We go through 9 crystals of space group I-4m2 one at a time, computing the formation energy with r2SCAN in the unnamed code, until one lands within 0.050 eV/atom of -0.697 eV/atom. The mean nearest-neighbour distances of the candidates come from earlier calculations and are listed below.

| candidate | mean nearest-neighbour distance (Å) |
|---|---|
| ZrTiO4 | 1.983 |
| TiSiN | 1.907 |
| Si12SnC3 | 2.092 |
| SiGe | 2.569 |
| In3Sb2P | 2.719 |
| Si3Ge5Pb2 | 2.489 |
| GePb | 2.936 |
| Al5As2P3 | 2.401 |
| Zn3Be2SeS4 | 2.247 |

Within crystals of space group I-4m2, earlier results show that a larger mean nearest-neighbour distance mostly means a higher formation energy. The search relies on this rule for these crystals only.

We start with SiGe and get 0.445 eV/atom.

Since the value is too high, we try Zn3Be2SeS4, which has a smaller mean nearest-neighbour distance (2.247 Å). Result: -1.013 eV/atom.

We fit a straight line to the last two results and find a mean nearest-neighbour distance of about 2.317 Å. Among the rest, Al5As2P3 (2.401 Å) is nearest. It gives -0.696 eV/atom.

This crystal fits -0.697 eV/atom, so the search closes after three runs.